**Which biaxial strain in the (001) plane brings the electronic permittivity of SnSiO4 (Cmmm) to a set value**

At which biaxial strain in the (001) plane does SnSiO4 (Cmmm) have an electronic permittivity of 3.98, within 0.01? To find out, we run PBEsol calculations in VASP at several settings. Here the available settings are -3, -2, -1 and 0 %, and results exist for no others.

Starting at 0 %, the result is 4.08. We started at one end of the available settings, and the value there is too high. Only the settings on the opposite side can help, so the next run uses -2 % and yields 4.01. Drawing a straight line through the last two results, we expect the target near -2.9 %. We therefore run at -3 %, the closest available setting, and obtain 3.98. Since this lies within the tolerance of the target value, we stop here, having made three runs in total.

The table below lists every run described above, in the order in which it was carried out.

```
strain (%)	electronic relative permittivity
0	4.08
-2	4.01
-3	3.98
```